The question addressed was at which share of Sn replaced by Ge the net spin moment per atom of MgMn6Sn6 (P6/mmm) attains 1.109 μB, within 0.009 μB. It was answered by LDA calculations performed with GPAW. Prior to these calculations, the structures were relaxed with r2SCAN. Only the settings 0, 16.7, 50, 83.3 and 100 % can be used for the runs.

At 83.3 %, a value of 0.912 μB was obtained in the first run. With the value below the target and only one run available, a second point was required. At 50 %, 1.009 μB was obtained. Drawing a straight line through the last two points yields about 16 % for the target. The next run was therefore performed at 16.7 %, giving 1.107 μB. The target of 1.109 μB is thus met within the tolerance, and the search is ended after three runs.